Screening crystals that contain aluminium for a target effective hole mass

Which of 12 crystals that contain aluminium has an effective hole mass of 0.743 mₑ, within 0.060 mₑ? We calculated the effective hole mass with mBJ in VASP, one candidate at a time. All structures used here were relaxed beforehand with PBEsol.

For each candidate, the band gap is already available from earlier calculations and is given in the table below.

| candidate | structure | band gap (eV) |
|---|---|---|
| LuTa2AlO8 | P2 | 5.05 |
| ScAlIn2N4 | P2/m | 2.03 |
| Al5As2P3 | R3m | 1.99 |
| ScAlO3 | R3c | 5.94 |
| AlGa3In2P6 | Cm | 2.05 |
| Mg2Al3GaO8 | Cm | 5.53 |
| Al3InSb2As2 | Pm | 1.30 |
| ScAl2InN4 | P3m1 | 2.51 |
| AlGa3AsP3 | R3m | 2.24 |
| AlFe2SbO6 | R3 | 0.48 |
| SrZrAl2O6 | I-42m | 3.88 |
| YAl2InN4 | P3m1 | 2.39 |

For crystals that contain aluminium, earlier results indicate that the effective hole mass is mostly larger where the band gap is larger. The search made use of this relation. The calculation for ScAlIn2N4, taken first, gives 0.529 mₑ. As the result falls short of the target, we turned to a crystal with a larger band gap, namely ScAl2InN4 (2.51 eV), which yields 0.761 mₑ. This crystal thus satisfies the target of 0.743 mₑ within the tolerance and is the one sought.